Crystals of space group P3m1: screening by maximum zone-centre phonon frequency without LO shift

The aim is to find which of 9 crystals of space group P3m1 has a maximum zone-centre phonon frequency without LO shift of 328 cm⁻¹, within 10 cm⁻¹. The maximum zone-centre phonon frequency without LO shift is calculated for one candidate at a time with PET-MAD-S 1.6 in UPET.

Values of mean nearest-neighbour distance from earlier calculations are available for all candidates and are given below.

```
candidate   mean nearest-neighbour distance (Å)
AlGa2P3                                  2.3610
Al4Sb3As                                 2.5950
MgPbS2                                   2.5519
Zn5CdTe5S                                2.5889
Sc3AlIn2N6                               2.0600
Ga2InSb3                                 2.6829
BaHfS3                                   2.6715
Zr4Ge3Sn                                 2.7018
TiTaNbC3                                 2.2034
```

Among crystals of space group P3m1, earlier calculations indicate that those with a larger mean nearest-neighbour distance generally have a lower maximum zone-centre phonon frequency without LO shift, and the selection was made on this basis.

Ga2InSb3 is calculated first and gives 212 cm⁻¹. This result is too low, so a crystal with a smaller mean nearest-neighbour distance is taken next: Zn5CdTe5S, with 2.5889 Å. It gives 303 cm⁻¹. A linear estimate based on the two most recent results suggests a mean nearest-neighbour distance near 2.5631 Å. Calculated next is MgPbS2, the nearest remaining at 2.5519 Å, giving 328 cm⁻¹. As the result lies within the tolerance, the search ended with this crystal.